We run GPAW 26.7.0 with PBEsol at several values of the biaxial strain in its plane until the mean nearest-neighbour distance of GeSnSe4 (single layer) lies within 0.002 Å of 2.613 Å. We restrict the calculations to the settings -2.4, -1.2, 0, +1.2 and +2.4 %, since the setup admits no others.

We start at 0 % and obtain 2.590 Å. So far the value is too low. We know that stretching a crystal usually moves its atoms apart. The next run therefore uses +1.2 % and returns 2.601 Å. A linear estimate from the last two runs places the target near +2.5 %. We run at +2.4 %, the closest setting available, and obtain 2.613 Å. This is close enough to the target of 2.613 Å, and the protocol ends after three runs.